Which pressure gives Al3BN4 (Pm) a volume per atom of 9.091 Å³, within 0.020 Å³? Calculations with PET-OMat-S+D3(BJ) in UPET will tell us. Before guessing, remember that the setting can only be 0, 2, 4, 6 and 8 GPa, because those are the runs we are able to do.

At 0 GPa, the first calculation comes out at 9.243 Å³. We are too high at this point. The physics helps here: pressure lowers the volume per atom. So we move to 4 GPa, and that gives 9.083 Å³. Here the result is inside the tolerance, and the search is done after two runs. An interpolation between the runs gives about 3.80 GPa as the setting for exactly 9.091 Å³.